We look for the biaxial strain in the (11-20) plane that brings the volume per atom of BaGaGeH (P3m1) to 22.995 Å³, with a tolerance of 0.080 Å³. Each run uses r2SCAN in GPAW 26.7.0. Only the settings 0, +1.5, +3 and +4.5 % are available for runs.

At 0 %, the first calculation yields 21.423 Å³. So far the result is too low. We know that stretching a crystal usually gives it more volume. This tells us which side to search, and the next run uses +1.5 %, which gives 21.942 Å³. A straight line through the two latest points meets the target at roughly +4.5 %. At +4.5 %, the nearest setting, the result is 23.008 Å³. This lies within the tolerance, so the search stops.